The task is to find, among 12 sheets that contain bromine, one with an ionisation energy of 5.381 eV, give or take 0.100 eV. Each candidate is calculated in turn with PBE+D3(BJ) in Quantum ESPRESSO. Each candidate's band gap is already known from past calculations. The table gathers them in one place.

```
candidate            form  band gap (eV)
Mg2SnBr6     single layer          2.895
ZnCdBr4          2 layers          3.101
ZnSnBr6      single layer          1.956
Sn2BrN       single layer          0.521
LiBrO4       single layer          3.203
Cd3HgBr3Cl5  single layer          2.661
ZnCdBr2Cl2       2 layers          3.304
LiInI2Br2        2 layers          1.562
Mg2Br3Cl     single layer          4.920
Mg2BrCl3         2 layers          5.453
Sb2S2IBr         2 layers          1.666
GaCuBr4          3 layers          0.317
```

The choice of candidates draws on a trend seen in sheets that contain bromine. There, a larger band gap mostly goes with a higher ionisation energy.

The first candidate is Cd3HgBr3Cl5. Its ionisation energy comes out at 7.379 eV. The result is too high. The next pick is GaCuBr4, with a smaller band gap of 0.317 eV. It returns 5.182 eV. The last two results define a straight line. It reaches the target at a band gap of roughly 0.529 eV. Sn2BrN, at 0.521 eV, is the nearest candidate left, and it gives 5.314 eV. This crystal is the one the search was looking for.